We now ask which of 11 crystals of space group R3 that contain oxygen has a band gap of 3.086 eV, within 0.080 eV, calculating the band gap for one candidate at a time with PBE in ABINIT 10.8.3. Earlier calculations provide the formation energy for each of the candidates, and we collect these values in the table that follows.

| candidate | formation energy (eV/atom) |
|---|---|
| LuAl2GaO6 | −2.754 |
| K2BiSbO6 | −1.334 |
| Li2MoSnO6 | −1.868 |
| LuAlBi2O6 | −2.090 |
| CsKSnH6O6 | −1.302 |
| LiNb2HO6 | −2.146 |
| Li2ZrTeO6 | −2.038 |
| Li4TaNb3O12 | −2.600 |
| AlBi3O6 | −1.480 |
| Mg2HfSiO6 | −2.854 |
| Mg2HfGeO6 | −2.563 |

For crystals of space group R3 that contain oxygen, earlier results suggest that the formation energy and the band gap tend to move in opposite directions: a higher formation energy mostly comes with a smaller band gap. This helps us choose among the candidates.

Our first choice is Mg2HfSiO6, for which we obtain 4.898 eV. This is too high, so a crystal with a higher formation energy is chosen next: Li2MoSnO6, with a formation energy of −1.868 eV/atom. It gives 2.115 eV. By a linear estimate from the last two results, the target should lie at a formation energy of about −2.212 eV/atom. The candidate left that comes nearest is LiNb2HO6, with −2.146 eV/atom, and its result is 3.073 eV. This crystal thus meets the target of 3.086 eV within the tolerance, and the search is complete after three runs.